I search for the pressure that brings the lattice parameter a of Sr2HfSnO6 (Fm-3m) to 8.1304 Å ± 0.0050 Å, calculating with MACE-MPA-0 in MACE. Runs are available at 0, 2, 4 and 6 GPa and at no other settings.

Run one, at 0 GPa: 8.2323 Å. Result so far: too high. It is known that pressure usually shortens the lattice parameters, which points to 2 GPa. That run gives 8.1972 Å. From a straight line through the last two points, the target lies at roughly 5.8 GPa. I use 6 GPa and get 8.1331 Å. The search ends at 6 GPa, which gives 8.1331 Å, within the tolerance. It took three runs.